### Selecting from crystals that contain nitrogen by electronic permittivity

This section searches 14 crystals that contain nitrogen for an electronic permittivity of 6.8, within 0.1. Each candidate is calculated in turn with PBE in VASP. Previous calculations provide the band gap of all candidates. The table below lists them.

```
candidate    structure  band gap (eV)
BN         zinc blende           4.45
Al5InN6            R32           2.14
ScAlIn2N4        P-42m           1.36
AlBPN             P3m1           1.30
YAlN2              R3m           1.77
AlGaInBN4           Pm           1.44
Al5InN6           P31m           2.93
ZnSiN2            R-3m           2.14
Si3N4           P6_3/m           4.25
Al2InN3           Immm           2.37
Mg3PN             Pnma           1.61
AlB3N4           P-43m           3.60
ScAlGaN3          Imm2           1.64
HfGeN2O             Cc           3.34
```

Within crystals that contain nitrogen, the electronic permittivity is mostly lower where the band gap is larger. This rule from earlier results directs the search.

The search starts with AlGaInBN4. The result is 6.3.

This is below the target. The next crystal is AlBPN, whose band gap of 1.30 eV is smaller. It gives 7.4.

The value is above the target. The next candidate should have a larger band gap. ScAlIn2N4 has 1.36 eV, and it gives 6.7.

The target of 6.8 is reached within the tolerance. This crystal is the answer, found after three runs.